Task: find the pressure at which the density of Ga2TeSe (P-6m2) reaches 5.45 g/cm³ within 0.03 g/cm³, using PBE+D3(BJ) calculations in GPAW. The search is restricted to the settings 0, 1, 2, 3 and 4 GPa.

The run at 4 GPa comes out at 5.82 g/cm³. Because pressure raises the density, a value that is too high calls for 3 GPa. Result: 5.71 g/cm³. A straight line through the last two runs reaches the target near 0.6 GPa. The nearest available setting, 1 GPa, gives 5.45 g/cm³. This lies within the tolerance. Done after three runs.